The task in this entry is to find, among 8 crystals that contain cadmium, one whose band gap is 0.9 eV within 0.1 eV. Each candidate is calculated separately with PBEsol in VASP. For each candidate, the table gives its formation energy from earlier calculations.

| candidate | formation energy (eV/atom) |
|---|---|
| Cd5PbS6 (P3m1) | -0.553 |
| Cd4Hg2Te5Se (P3m1) | -0.314 |
| SrCdAsF (P4/nmm) | -1.850 |
| LiLaCdP2 (Pmmm) | -0.798 |
| GaCdCuS3 (Cm) | -0.580 |
| CdHgS2 (P-4m2) | -0.394 |
| CdGeS2 (I4/mcm) | -0.091 |
| LiAl2Cd2 (P4/nmm) | 0.088 |

In earlier results for crystals that contain cadmium, crystals with a higher formation energy mostly had a smaller band gap. I rely on this when picking the next candidate.

Beginning with LiAl2Cd2, I get 0.0 eV. The value falls short of the target. Next comes LiLaCdP2, with a lower formation energy of -0.798 eV/atom, and it gives 0.0 eV. That is too low, so I turn to a crystal with a lower formation energy: SrCdAsF, whose formation energy is -1.850 eV/atom. It gives 0.9 eV. This is the crystal I was looking for.